The task is to find which of 16 crystals of space group Pm that contain phosphorus has a shear modulus of 25.83 GPa, within 1.00 GPa. Single-candidate runs with PET-MAD-S 1.6 in UPET are used.

The volume per atom of each candidate, known from earlier calculations, is listed below.

| candidate | volume per atom (Å³) |
|---|---|
| AlGa2BP4 | 18.0 |
| AlGaIn2P4 | 22.9 |
| Al2Ga3In2BP8 | 20.4 |
| GaIn5Sb3AsP2 | 29.6 |
| AlGa7Sb2As5P | 23.9 |
| Al12SbAs9P2 | 23.0 |
| Ga10SbAs2P7 | 21.5 |
| AlGa7SbAs5P2 | 22.9 |
| AlGaPN | 15.2 |
| Ga6Sb3AsP2 | 24.8 |
| Al2GaInSbAsP2 | 24.4 |
| GaIn5Sb3P3 | 29.1 |
| Al6As5P | 22.5 |
| Ga2In3SbAsP3 | 25.7 |
| Al4Ga4SbP7 | 21.3 |
| Al2Ga2SbAsP2 | 23.1 |

The selection uses a trend seen in earlier results for crystals of space group Pm that contain phosphorus: a larger volume per atom mostly comes with a lower shear modulus.

1. First, Ga10SbAs2P7 is calculated, giving 44.65 GPa.
2. This is too high, so a crystal with a larger volume per atom is next: GaIn5Sb3AsP2, with a volume per atom of 29.6 Å³. It gives 24.83 GPa.

This crystal satisfies the tolerance for the target value 25.83 GPa, which ends the search after two runs.